This study searches among 9 gallium-doped crystals for one with a substitution energy of 1.9 eV, to within 0.1 eV, calculating candidates one by one with r2SCAN in the unnamed code. Previous calculations supply the change in volume per atom of all candidates, as shown in the table below.

```json
[
  {"candidate": "Sr3LaSi8", "crystal structure": "R32", "defect": "Ga-doped, cell of 24 atoms", "change in volume (%)": 0.6},
  {"candidate": "InAgSe2", "crystal structure": "I-42d", "defect": "Ga-doped, cell of 40 atoms", "change in volume (%)": -1.2},
  {"candidate": "Al2Mo", "crystal structure": "Cmmm", "defect": "Ga-doped, cell of 54 atoms", "change in volume (%)": 0.1},
  {"candidate": "ThIr", "crystal structure": "Cmcm", "defect": "Ga-doped, cell of 24 atoms", "change in volume (%)": 1.1},
  {"candidate": "InBiO3", "crystal structure": "R3c", "defect": "Ga-doped, cell of 40 atoms", "change in volume (%)": -1.8},
  {"candidate": "Mg3ZnO4", "crystal structure": "P2/m", "defect": "Ga-doped, cell of 32 atoms", "change in volume (%)": 1.7},
  {"candidate": "InPt7", "crystal structure": "Fm-3m", "defect": "Ga-doped, cell of 64 atoms", "change in volume (%)": -0.5},
  {"candidate": "TiAl4Mo", "crystal structure": "Amm2", "defect": "Ga-doped, cell of 36 atoms", "change in volume (%)": 0.0},
  {"candidate": "Cu2GeO4", "crystal structure": "I4_1/amd", "defect": "Ga-doped, cell of 28 atoms", "change in volume (%)": -0.2}
]
```

The search is guided by a trend seen in earlier results for gallium-doped crystals, where a larger change in volume per atom mostly comes with a higher substitution energy. The first calculation, for Ga-doped InAgSe2, yields a substitution energy of 0.0 eV. The value is below the target. The next candidate therefore has a larger change in volume per atom: Ga-doped Mg3ZnO4, at 1.7 %, gives 1.9 eV. That value is close enough to the target of 1.9 eV, so this crystal is the one sought.